At which biaxial strain in the (001) plane the density of BiSbTe2Se (Cm) reaches 7.100 g/cm³, within 0.020 g/cm³, is determined below by a series of PBE+D3(BJ) calculations in GPAW. The available runs are restricted to the settings 0, +1.5, +3 and +4.5 %.

At +3 %, the first run yields 6.990 g/cm³. As the current value is too low and stretching a crystal usually lowers its density, the search moves to 0 %. The result there is 7.228 g/cm³. A linear estimate from the last two runs places the target near +1.6 %. The closest setting available, +1.5 %, yields 7.108 g/cm³. This meets the target within the tolerance, and the search is concluded.